Search among crystals that contain oxygen for a given band gap

The 10 crystals that contain oxygen considered here are calculated one at a time with r2SCAN in VASP, until one gives a band gap of 6.5 eV within 0.2 eV. The geometries were taken from an earlier relaxation with r2SCAN+D3(BJ).

The known mean atomic masses of the candidates are as follows.

| candidate | structure | mean atomic mass (u) |
|---|---|---|
| TeCO | R3m | 51.87 |
| MgSn5O6 | P4mm | 59.49 |
| P3H5O10 | P-1 | 14.33 |
| ZnCdSn2O4 | Pmm2 | 59.90 |
| SeCO | R3m | 35.66 |
| Mg2CdSn5O8 | Pm | 55.16 |
| AlPO4 | I-42m | 20.33 |
| SnO | Cmce | 67.35 |
| SnO2 | P6_3mc | 50.24 |
| Zn2SO4 | P2/c | 32.40 |

Earlier results for crystals that contain oxygen show that those with a higher mean atomic mass mostly have a smaller band gap. This guides the choice of candidate.

1. SnO2 is taken first. Its band gap is 2.4 eV.
2. The result falls short of the target. The next candidate is therefore AlPO4, whose mean atomic mass is lower at 20.33 u, and it yields 5.7 eV.
3. With the result below the target, P3H5O10 follows, having a mean atomic mass of 14.33 u, which is lower. Its result is 6.5 eV.

That result is within the tolerance, and this crystal is therefore the one sought.